### Which of the crystals of space group R-3m reaches a target elastic constant C12

This brief searches 8 crystals of space group R-3m for one whose elastic constant C12 is 37.39 GPa, to within 3.00 GPa. Each candidate is calculated in turn with PET-OMAD-S, using UPET 0.3.1.

Earlier calculations give the mean nearest-neighbour distance for every candidate, as shown in the table.

```
candidate	mean nearest-neighbour distance (Å)
Al4AuPd	2.5413
YSc2In2N5	2.2919
TaAgAs2	2.6882
TlBiSe2	3.0078
LuTlS2	2.7955
Ge2SeS3	2.4367
AgInTe2	2.9469
LiGaO2	2.0364
```

Within crystals of space group R-3m, those with a larger mean nearest-neighbour distance have mostly shown a lower elastic constant C12 in earlier results, and this guides the search.

The first candidate is Al4AuPd, and its elastic constant C12 comes out as 82.06 GPa.

Too high. A larger mean nearest-neighbour distance should help, so AgInTe2 (2.9469 Å) comes next and yields 38.04 GPa.

At 38.04 GPa, AgInTe2 is close enough to 37.39 GPa, so the search ends here after two runs.